## Which value of the strain along [11-20] under uniaxial stress gives Bi2S3 (R-3m) the required band gap

In this exercise we ask at which strain along [11-20] under uniaxial stress the band gap of Bi2S3 (R-3m) reaches 0.812 eV, within 0.005 eV. We answer it with r2SCAN+D3(BJ) calculations in VASP 6.6.1. The structures used here were relaxed beforehand with PBE+D3(BJ). The available settings are limited to -2, -1, 0, +1 and +2 %.

The first run, at +2 %, gives 0.750 eV. We began at one end of the range and got a value below the target. The search can only continue in one direction now. Trying +1 % gives 0.786 eV. A straight line through the last two runs reaches the target at about +0.3 %. The nearest available setting is 0 %, and it gives 0.813 eV. This meets the target of 0.812 eV within the tolerance, which took three runs in all.

The runs described above are summarised below, from first to last.

\begin{tabular}{lr}
\hline
strain (\%) & band gap (eV) \\
\hline
2 & 0.750 \\
1 & 0.786 \\
0 & 0.813 \\
\hline
\end{tabular}